Target: density of states near the Fermi level equal to 0.75 states/eV per atom within 0.03 states/eV per atom, among 15 crystals that contain ruthenium. Method LDA, code GPAW, one candidate per run. The input structures are r2SCAN-relaxed. Candidates with their known mean atomic mass:

```
candidate    structure  mean atomic mass (u)
TaVRu2          P4/mmm                   109
NiRu3Si3Ge          Pm                    65
KLaRu2O6         I-42m                    48
Ni2Ir3RuSi3       P3m1                    98
RuB2              Pmmn                    41
Ni2Ru2SiGe3         Pm                    71
RuO2            rutile                    44
V7Ru            I4/mmm                    57
NiPt2RuSi4          Pm                    83
CrRuWN3           P3m1                    63
Co5RuW2           Amm2                    95
NiRuSi4           R-3m                    45
Co2RuSi6         P-3m1                    43
TiTaNb2Ru4        Amm2                   102
ZrHfTiRuN4        P2/m                    59
```

The choice is guided by earlier results for crystals that contain ruthenium, where a higher mean atomic mass mostly came with a higher density of states near the Fermi level. Starting with V7Ru, the density of states near the Fermi level comes out as 1.12 states/eV per atom. Above target, so the next candidate has a lower mean atomic mass: RuB2 at 41 u. It gives 0.22 states/eV per atom. From a straight-line estimate the target should lie at a mean atomic mass of about 50 u. Next is KLaRu2O6 (48 u), giving 0.73 states/eV per atom. That is close enough to 0.75 states/eV per atom to be within the tolerance, so this crystal is the one sought.